To find out at which biaxial strain in the (0001) plane the mean nearest-neighbour distance of Al4C3 (R-3m) equals 1.988 Å within 0.002 Å, a series of PET-OMAD-S runs was made in UPET. Keep in mind that results exist only at -1.5, 0, +1.5 and +3 %.

Starting at 0 %, we get 1.966 Å. The value so far is too low. Since stretching a crystal usually moves its atoms apart, the next setting to try is +1.5 %, which gives 1.977 Å. Going by a straight line through the last two runs, the target should be at about +3.0 %. Running at the nearest setting, +3 %, gives 1.987 Å. This lands within the tolerance around the target of 1.988 Å, so no further runs are needed.

Here are all the runs described above, in the order they were made.

| strain (%) | mean nearest-neighbour distance (Å) |
|---|---|
| 0 | 1.966 |
| 1.5 | 1.977 |
| 3 | 1.987 |